### Matching a target elastic constant C33 within crystals of space group R3m

Which of 11 crystals of space group R3m has an elastic constant C33 of 143 GPa, within 10 GPa? Elastic constant C33 is calculated one candidate at a time with PET-MAD-S 1.6 in UPET 0.3.1. The mean nearest-neighbour distance of each candidate is known from earlier calculations.

| candidate | mean nearest-neighbour distance (Å) |
|---|---|
| Hf2Si3C5 | 1.935 |
| Zr4SeS7 | 2.583 |
| Al5Sb3P2 | 2.497 |
| Al7As5P2 | 2.421 |
| CuGeAsS | 2.287 |
| LiBiTe2 | 2.836 |
| NaAgBrCl | 2.826 |
| VWPC | 2.190 |
| Al4Sb2PN | 2.307 |
| GaIn4Sb2As3 | 2.649 |
| Al8Sb3AsP4 | 2.442 |

Earlier results for crystals of space group R3m show that those with a larger mean nearest-neighbour distance mostly have a lower elastic constant C33. This guides the choice.

1. Beginning with Hf2Si3C5, the result is 357 GPa.
2. To bring the result down, Al8Sb3AsP4 was tried, having a larger mean nearest-neighbour distance of 2.442 Å. It gives 132 GPa.
3. Linear estimate from the last two results: mean nearest-neighbour distance about 2.417 Å. Closest remaining is Al7As5P2, at 2.421 Å, giving 144 GPa.

This crystal lies within tolerance of the target, and the search is complete.